Locating a specified defect formation energy among boron vacancies

Candidates: 8 boron vacancies. The defect formation energy of each is calculated in turn with PET-OMat-S+D3(BJ) in UPET 0.3.1 until one reaches 5.85 eV within 0.30 eV. Maximum shift of a host atom for each candidate, from earlier calculations:

| candidate | crystal structure | defect | max. shift of a host atom (Å) |
|---|---|---|---|
| AlBPN | P-6m2 | B vacancy, cell of 35 atoms | 0.183 |
| RbBe2BO3F2 | R32 | B vacancy, cell of 35 atoms | 0.103 |
| Al3BN4 | Cmc2_1 | B vacancy, cell of 31 atoms | 0.344 |
| BSbO4 | I-4 | B vacancy, cell of 23 atoms | 0.666 |
| Al3GaB2N6 | Cm | B vacancy (site 2 of 2), cell of 35 atoms | 0.443 |
| BP | I-4m2 | B vacancy, +1.6% biaxial strain in the (001) plane, cell of 31 atoms | 0.048 |
| SrB6 | Pm-3m | B vacancy, cell of 55 atoms | 0.053 |
| BAs | zinc blende | B vacancy, cell of 53 atoms | 0.060 |

Earlier results for boron vacancies show that a larger maximum shift of a host atom mostly goes with a higher defect formation energy. This guides the choice among boron vacancies. The B vacancy in BAs is calculated first. Its defect formation energy is 2.00 eV. The result is below the target, so the next candidate has a larger maximum shift of a host atom: the B vacancy in Al3BN4, at 0.344 Å. It gives 8.02 eV. A straight line through the last two results places the target at a maximum shift of a host atom of about 0.242 Å. Of the remaining candidates, the B vacancy in AlBPN is nearest, at 0.183 Å, and gives 2.78 eV. Search closed without a match. The results so far and the search rule place the wanted crystal at a maximum shift of a host atom between 0.183 Å and 0.344 Å. None of the untried candidates falls in that interval. Closest result: the B vacancy in Al3BN4, at 8.02 eV.